## Identification of a crystal with a given elastic constant C11 among crystals that contain strontium

This entry searches 10 crystals that contain strontium for an elastic constant C11 of 82 GPa, allowing a deviation of 8 GPa. Each candidate is calculated separately with MACE-MPA-0+D3(BJ) in MACE 0.3.16.

The table below gives, for each candidate, the volume per atom obtained in earlier calculations.

| candidate | structure | volume per atom (Å³) |
|---|---|---|
| Sr2Ta2O7 | Fd-3m | 13.9 |
| Sr2InSbO6 | P4/mmm | 13.9 |
| Sr3ZnO4 | Pm-3m | 15.6 |
| SrCaPCl | P4/mmm | 26.5 |
| Sr2ZrPdO6 | Fm-3m | 13.3 |
| SrZrO3 | P4/mbm | 14.2 |
| Sr2ZrHfO6 | P4/m | 13.9 |
| SrSc2B2O7 | R32 | 16.7 |
| Sr2HfGeO6 | Fm-3m | 12.4 |
| Sr4Sb2O | I4/mmm | 29.8 |

Among crystals that contain strontium, a larger volume per atom has generally gone together with a lower elastic constant C11 in earlier results, and the search makes use of this. The search begins with SrZrO3. Its elastic constant C11 is calculated to be 231 GPa. This is too high, so a crystal with a larger volume per atom is taken next: SrCaPCl, whose volume per atom is 26.5 Å³. It gives 77 GPa. This crystal is the one sought, and the search concludes after two runs.